The question was at which biaxial strain in the (100) plane the density of SiGe5N8 (I-4) would come to 5.732 g/cm³, with a tolerance of 0.010 g/cm³. Calculations with PET-OMAD-S+D3(BJ) in UPET were used to answer it. The available settings were -4.5, -3, -1.5 and 0 %, and no runs were made at other values.

The search began with a run at -1.5 % and a result of 5.580 g/cm³.

Because stretching a crystal usually lowers its density, a value that was too low pointed towards -4.5 %. The run at -4.5 % gave 5.726 g/cm³.

That result was close enough to 5.732 g/cm³, so the search stopped after two runs.